The search seeks, among 8 crystals of two elements, one with a Fermi velocity of 3.825 ×10⁵ m/s to within 0.300 ×10⁵ m/s, calculating each candidate in turn with LDA+SOC in VASP. Before these calculations, the structures were relaxed with PBEsol. The candidates, with their known mean atomic mass:

```
candidate        mean atomic mass (u)
IrW (CsCl type)                 188.0
AuW (CsCl type)                 190.4
NaBi (P4/mmm)                   116.0
NaP (P4/mmm)                     27.0
CuW (CsCl type)                 123.7
AgW (CsCl type)                 145.9
NaSb (P4/mmm)                    72.4
NaSn (P4/mmm)                    70.8
```

In earlier results for crystals of two elements, those with a higher mean atomic mass mostly showed a lower Fermi velocity. Candidates are chosen with this in mind.

For NaSn, the first candidate, the Fermi velocity comes out as 9.585 ×10⁵ m/s.

The value is too high. AgW is calculated next, because its mean atomic mass of 145.9 u is higher. The result is 3.523 ×10⁵ m/s.

The last two results, joined by a straight line, point to a mean atomic mass near 142.2 u. Among those left, CuW at 123.7 u is closest, and it gives 3.858 ×10⁵ m/s.

This crystal meets the criterion, and the search concludes after three runs.